The task is to find the share of Te replaced by S at which In3Sb3Te8Se (Cm) has a volume per atom of 30.4 Å³, to within 0.4 Å³. The calculations use MACE-MPA-0+D3(BJ) in MACE 0.3.16. The choice of settings is limited to 0, 37.5, 50, 75 and 100 %.

Starting at 75 % gives 25.1 Å³.

Too low, but a single point does not tell the direction. The second run, at 100 %, gives 23.0 Å³.

A straight line through the last two runs reaches the target at about 12 %. The nearest available setting is 0 %, which gives 30.2 Å³.

This meets the target of 30.4 Å³ within the tolerance, and the search stops.